Which strain along [11-20] under uniaxial stress brings MoTe2 (P6_3/mmc) to the target density?

This part looks for the strain along [11-20] under uniaxial stress that gives MoTe2 (P6_3/mmc) a density of 7.685 g/cm³, within 0.009 g/cm³. All runs use rev-vdW-DF2 in VASP 6.6.1. We can only run the calculation at -2, -1, 0, +1 and +2 %.

At 0 %, the first run gives 7.667 g/cm³.

The value so far is too low. Since stretching a crystal usually lowers its density, the next setting to try is -1 %, which gave 7.711 g/cm³. No available setting meets the target. The neighbouring settings -1 % and 0 % bracket 7.685 g/cm³, yet both miss the tolerance. Of the two, 0 % comes closest at 7.667 g/cm³, and linear interpolation puts the target at about -0.4 %.